A mean nearest-neighbour distance of 2.62 Å, within 0.01 Å, is wanted from one of 9 crystals of three elements. Calculations with bond-order in LAMMPS test the candidates one after another.

The candidates and their known mean atomic mass are as follows.

```
candidate  structure  mean atomic mass (u)
Zn2CdTe3      C222_1                104.33
Cd4Te3Se      P6_3mc                113.93
Cd2TeSe         C222                107.85
Cd2TeSe       Pmc2_1                107.85
Cd2TeSe         Ima2                107.85
Cd3Te2Se          Cm                111.90
Cd5Te4Se         R3m                115.14
Zn4CdTe5         R3m                101.19
ZnCdTe2       Pmn2_1                108.25
```

In crystals of three elements, a higher mean atomic mass tends to come with a larger mean nearest-neighbour distance. Earlier results show this, and it steers the next pick. Cd2TeSe (Ima2) is tried first. Its mean nearest-neighbour distance is 2.67 Å. We need to come down, so we choose Zn4CdTe5, whose mean atomic mass is lower, at 101.19 u. This gives 2.62 Å. So this crystal is the one. The search took two runs.